For PbS (rock salt), the Debye temperature depends on the share of Pb replaced by Sn. The aim is to find the setting that gives 230 K within a tolerance of 3 K, and r2SCAN calculations in the unnamed plane-wave code are used for this. Only a limited set of settings is available for the calculations, namely 0, 25, 50, 75 and 100 %.

The search is begun at 100 %, where 287 K is found. The first run is made at an extreme setting and yields a value that is too high. The remaining settings all lie on one side of it, so 50 % is chosen next. The result is 252 K.

If the last two points are joined by a straight line, the target is met at roughly 19 %. At 25 %, the nearest setting that can be used, the result is 239 K. A straight-line estimate from the last two runs gives approximately 8 %. The nearest possible setting, 0 %, is taken, and a value of 228 K results. This is within the tolerance, and the search is ended.